## Looking for a target formation energy among crystals that contain platinum

Out of 12 crystals that contain platinum, we want the one with a formation energy of -0.117 eV/atom, give or take 0.010 eV/atom. Each candidate gets its own PBE run in GPAW 26.7.0. We already know the volume per atom of each candidate from earlier calculations. Here they are.

| candidate | structure | volume per atom (Å³) |
|---|---|---|
| FeCoPt | I4mm | 13.08 |
| CaPt2 | cubic Laves | 19.15 |
| Fe2Ni9Pt | P4/mmm | 11.50 |
| Al5Pt | P4/mmm | 15.99 |
| Ni2Pt2IrSi4 | P3m1 | 15.15 |
| PdPtSi4 | R-3m | 15.70 |
| FeNi6Pt | Fm-3m | 11.72 |
| MnNi5Pt6 | P4/mmm | 13.65 |
| MnFePdPt | Pmmm | 14.46 |
| V6PdPt | P4/mmm | 13.97 |
| PdPtBr8 | Imm2 | 28.66 |
| NiPtRu2Ge4 | Pm | 15.13 |

Earlier results for crystals that contain platinum show a pattern. Those with a larger volume per atom mostly have a lower formation energy. We use that to pick the next candidate.

For NiPtRu2Ge4, the formation energy is -0.339 eV/atom. That's our starting point. The value is too low, so we move to a smaller volume per atom. We take FeNi6Pt (11.72 Å³) and get -0.066 eV/atom. A linear estimate from the last two results says: volume per atom near 12.36 Å³. The nearest candidate left is FeCoPt, with 13.08 Å³. Result: -0.070 eV/atom. The value is too high, so we move to a larger volume per atom. We take V6PdPt (13.97 Å³) and get -0.165 eV/atom. Too low. So next we want a smaller volume per atom. That's MnNi5Pt6, at 13.65 Å³. It gives -0.114 eV/atom. Good. This is the crystal we wanted.